The aim is to find which of 11 crystals that contain oxygen has a longitudinal speed of sound of 6.51 km/s, within 0.10 km/s. The longitudinal speed of sound is calculated with MACE-MPA-0 in MACE, one candidate at a time. Known values of the mean atomic mass for the candidates:

```
candidate     structure  mean atomic mass (u)
LaEuO3             P3m1                 67.77
ZnCd3O4           P-43m                 58.33
BAsO4               I-4                 24.95
Na2TiO3            Immm                 23.64
YScO3               R-3                 36.37
ScGaO3               R3                 32.54
CaZnO2             Cmmm                 34.36
NbIrRu2O8          Imm2                 51.27
SrHfO2              R3m                 74.53
CsRbTl2Bi4O8         C2                 99.44
Hf4O              Pm-3m                145.99
```

In crystals that contain oxygen, earlier results link a higher mean atomic mass mostly to a lower longitudinal speed of sound. This trend guides which candidate comes next.

SrHfO2 comes first and gives 3.84 km/s.

The value is below the target. A candidate with a lower mean atomic mass, Na2TiO3 at 23.64 u, gives 7.77 km/s.

Linear estimation from the last two results suggests a mean atomic mass near 39.96 u. Among the remaining crystals, YScO3 with 36.37 u is closest and gives 7.32 km/s.

A straight line through the last two results puts the target at a mean atomic mass of about 59.28 u. Of those left, ZnCd3O4 comes nearest (58.33 u) and gives 4.53 km/s.

The result is too low. Next is NbIrRu2O8, whose mean atomic mass is lower (51.27 u), giving 6.52 km/s.

This lies within tolerance, so this crystal is the one sought.